Sought: which of 8 crystals of space group Im-3m has a Debye temperature of 373.4 K, within 10.0 K. The Debye temperature is calculated with SevenNet-l3i5 in SevenNet 0.13.0, one candidate at a time. Known volume per atom of the candidates, from previous calculations:

```
candidate    volume per atom (Å³)
Ba4Zr3HfO12                15.271
Y4In3Cu                    25.758
Cd7Pd3                     21.776
CsK3Br4                    35.971
Ti3Co5                     12.274
Al7Pd3                     17.056
Cs3KBr4                    40.517
YAl3F12                    14.267
```

The choice was guided by earlier results for crystals of space group Im-3m: where the volume per atom is larger, the Debye temperature is mostly lower. A first calculation, for CsK3Br4, gives 143.5 K. Too low. Next comes Al7Pd3, whose volume per atom is smaller (17.056 Å³). Result: 290.2 K. To bring the result up, YAl3F12 is calculated next, with a smaller volume per atom of 14.267 Å³. It gives 550.1 K. A straight line through the last two results puts the target at a volume per atom of about 16.163 Å³. Of those left, Ba4Zr3HfO12 comes nearest (15.271 Å³) and gives 498.0 K. The search ends without a match. From the results so far and the rule of the search, the wanted crystal should have a volume per atom between 15.271 Å³ and 17.056 Å³, but none of the untried candidates falls in that range. The closest result was that of Al7Pd3, at 290.2 K.